For TiH2 (I4/mmm), the pressure giving a mean nearest-neighbour distance of 1.886 Å (within 0.002 Å) is determined by a series of PBE runs in VASP 6.6.1. No settings other than 0, 2.5, 5 and 7.5 GPa were considered in the runs.

A first run at 0 GPa gives 1.915 Å. The result is too high, and pressure usually brings the atoms closer together. The next setting is therefore 2.5 GPa, for which 1.905 Å is obtained.

A linear estimate from the last two runs places the target at about 7.3 GPa, so the nearest available setting, 7.5 GPa, is used. It gives 1.885 Å. The target of 1.886 Å is met within the tolerance, and the search is stopped.